This memo reports a search for the share of P replaced by Sb at which AlBPN (P3m1) has a volume per atom of 13.467 Å³, to within 0.200 Å³. All runs use r2SCAN in VASP. Runs are available only at 0, 33.3, 66.7 and 100 %.

At 33.3 %, the starting point, the result is 12.334 Å³. Since the value is too low and the direction is not yet known, a second run was made at 100 %. It gives 14.516 Å³. On a linear estimate the target lies at about 68 %. Running at the nearest available setting, 66.7 %, yields 13.360 Å³. The result meets the target (13.467 Å³) within tolerance. Search complete.